At which biaxial strain in the (001) plane does the density of BaMoO4 (I4_1/a) reach 4.652 g/cm³, within 0.010 g/cm³? Calculations with PET-OMat-S in UPET answer this. Calculations can be run at -3, -1.5, 0, +1.5 and +3 % and at no other settings.

Run 1 at −3 %: 4.864 g/cm³. So far the value is too high. Given that stretching a crystal usually lowers its density, 0 % is run next and produces 4.723 g/cm³. Drawing a straight line through the last two runs puts the target at about +1.5 %. The run at +1.5 %, nearest to it, gives 4.653 g/cm³. Result at +1.5 %: 4.653 g/cm³. This meets the target, and the search ends after three runs.

The complete list of runs, in chronological order, is as follows.

\begin{tabular}{lr}
\hline
strain (\%) & density (g/cm³) \\
\hline
-3 & 4.864 \\
0 & 4.723 \\
1.5 & 4.653 \\
\hline
\end{tabular}